Biaxial strain in the (001) plane and the band gap of AgBi2S3Cl (P2_1/m)

The task is to find the biaxial strain in the (001) plane at which the band gap of AgBi2S3Cl (P2_1/m) reaches 0.408 eV, within 0.010 eV. PBEsol calculations in VASP 6.6.1 provide the answer. The available runs cover -2, -1, 0, +1 and +2 % and no settings in between.

We start at 0 % and obtain 0.558 eV.
That is too high, and one run does not show which way to go, so the second run uses -2 %. It gives 0.656 eV.
The straight line through the two latest runs hits the target at about +3.1 %. We take +2 %, the nearest setting, and obtain 0.402 eV.
This is close enough to 0.408 eV to meet the tolerance, so no further runs follow.